**Biaxial strain in the (0001) plane as a control parameter for the density of Al4TeSe2S (P3)**

The aim was to identify the biaxial strain in the (0001) plane at which Al4TeSe2S (P3) has a density of 3.56 g/cm³, within 0.01 g/cm³. To this end, PET-OMat-S+D3(BJ) calculations were carried out with UPET 0.3.1. The available settings are restricted to -1, 0, +1 and +2 %.

A value of 3.50 g/cm³ resulted from the initial run at 0 %. The value obtained so far was too low. Since stretching a crystal usually lowers its density, the search moved to -1 %, which gave 3.56 g/cm³. This result agrees with the target within the tolerance, so that no further runs were required.